The search described below seeks the share of Ru replaced by Au at which Ru (hcp) has a lattice parameter a of 2.7473 Å, within 0.0006 Å, with every run done with SevenNet-l3i5 in SevenNet. Runs are available at 0, 2.78, 4.17 and 6.25 % and at no other settings, which means the setting in question can only be one of these.

A first calculation at 0 % yields 2.7342 Å.

With the first run placed at an extreme setting and its result too low, the remaining choices all lay on one side of it. The search therefore continued with 2.78 %, and the result there was 2.7437 Å.

A straight line through the last two runs reaches the target at about 3.8 %, so the nearest available setting, 4.17 %, is taken next and gives 2.7451 Å.

A linear estimate from the last two results places the target near 6.4 %. The closest setting available is 6.25 %, where the value is 2.7470 Å.

This lies within the tolerance, so the search ends here after four runs.